The question addressed here is at which biaxial strain in the (0001) plane the band gap of TaAgN2 (R-3m) comes to 0.750 eV, allowing a deviation of 0.008 eV. Calculations with PBE, run in VASP 6.6.1, are used to answer it. Runs can be carried out at -1, 0, +1 and +2 % and at no other settings.

The first run, at 0 %, gives 0.819 eV. The result is too high, but one run cannot show which way the setting should change, so the next calculation is done at +1 %. It gives 0.874 eV. Drawing a straight line through the two most recent results puts the target at about -1.3 %. The closest setting that can be used is -1 %, which gives 0.753 eV. This is within the tolerance of the target, so the search ended here after three runs.

All of the runs discussed so far are collected in the following table, in the order in which they were made.

```
strain (%),band gap (eV)
0,0.819
1,0.874
-1,0.753
```